## Finding a crystal with a wanted work function among films with (100) faces

Among 14 films with (100) faces, I looked for one with a work function of 5.649 eV, within 0.030 eV, calculating the work function with PBEsol in GPAW 26.7.0 for one candidate at a time. From earlier calculations, the mean nearest-neighbour distance of every candidate is already known. The values are as follows.

```
candidate     crystal structure                    film  mean nearest-neighbour distance (Å)
NaGa3In(100)                  –  8 Å, In at the surface                                 2.71
W6Mo(100)                  C2/m                   9.0 Å                                 2.59
RuO2(100)                rutile                   6.7 Å                                 1.90
Ru2SiGe(100)               P2_1                   4.8 Å                                 2.42
WP2(100)                   C2/m                  11.1 Å                                 2.40
GaNi2Sb(100)             Pmn2_1                   7.3 Å                                 2.40
LiIr3(100)                 Imm2                   5.3 Å                                 2.52
Ni2Cu(100)               I4/mmm                   4.9 Å                                 2.37
TiNbGe2(100)               Cmmm                   5.4 Å                                 2.62
NiAg2Sn(100)             P4/nmm                   6.3 Å                                 2.64
TaAsP(100)                 C2/m                  15.9 Å                                 2.54
TiGaSb(100)                Fdd2                   3.9 Å                                 2.61
Al4CuRu(100)               I422                   5.9 Å                                 2.49
CaGa(100)                  Cmcm                   3.9 Å                                 2.76
```

For films with (100) faces, earlier results indicate that the work function is mostly smaller where the mean nearest-neighbour distance is larger. The choice of candidates followed this.

I began with Ni2Cu(100), whose work function came out as 4.515 eV.

The result being too low, the next candidate was RuO2(100), which has a smaller mean nearest-neighbour distance (1.90 Å). It gave 5.658 eV.

The search can stop here, as this crystal matches the target value, 5.649 eV.